# ZrTaCoSi2 (I-4m2): reaching a target volume per atom by varying the biaxial strain in the (001) plane

Search for ZrTaCoSi2 (I-4m2): at what biaxial strain in the (001) plane is the volume per atom equal to 15.47 Å³, within 0.03 Å³? Each run is a PBE calculation in VASP. Runs are available only at -3, -2, -1 and 0 %.

The first run is at 0 %. It gives 16.00 Å³. The value so far is too high. Since stretching a crystal usually gives it more volume, the next setting is −2 %. It gives 15.64 Å³.

The last two runs, joined by a straight line, point to about −2.9 %. The closest available setting is −3 %, which gives 15.47 Å³. This is within the tolerance. The search ends.

For reference, the table repeats all runs in the order they were carried out.

```
strain (%)  volume per atom (Å³)
0                          16.00
−2                         15.64
−3                         15.47
```